The question is which biaxial strain in the (001) plane gives AlAs (zinc blende) a band gap of 1.366 eV, within 0.020 eV. It is answered by calculations with PBE, carried out in VASP 6.6.1. Calculations are available only at the following settings: -4.5, -3, -1.5 and 0 %.

The first setting tried is 0 %, and the value there is 1.498 eV. The search proceeds to -1.5 % and obtains 1.377 eV. This follows from the first run, made at the edge of the range, having returned too high a value, which left only one side to explore. The result agrees with the target of 1.366 eV within the tolerance, so the search stops here.